Finding the pressure at which Hf3Nb2C5 (R-3m) has the desired lattice parameter c

At what pressure does the lattice parameter c of Hf3Nb2C5 (R-3m) reach 39.13 Å, within 0.02 Å? This is determined by calculations with PET-OMAD-S in UPET 0.3.1. The runs are restricted to the settings 0, 2.5, 5 and 10 GPa. Intermediate values cannot be computed.

At 0 GPa, the first calculation yields 39.33 Å. As pressure usually shortens the lattice parameters, and the present result is too high, the setting 2.5 GPa lies on the appropriate side. Its run gives 39.20 Å.

Drawing a straight line through the last two results places the target at about 3.8 GPa. The run is made at 5 GPa, the nearest setting, and gives 39.08 Å. Since 2.5 GPa and 5 GPa are neighbours among the available settings and bracket the target of 39.13 Å without either meeting the tolerance, no suitable setting exists. The better of the pair is 5 GPa, which gives 39.08 Å. A linear fit between the two results puts the crossing at about 4.0 GPa.

All runs described above are listed below in the order in which they were made.

| pressure (GPa) | c (Å) |
|---|---|
| 0 | 39.33 |
| 2.5 | 39.20 |
| 5 | 39.08 |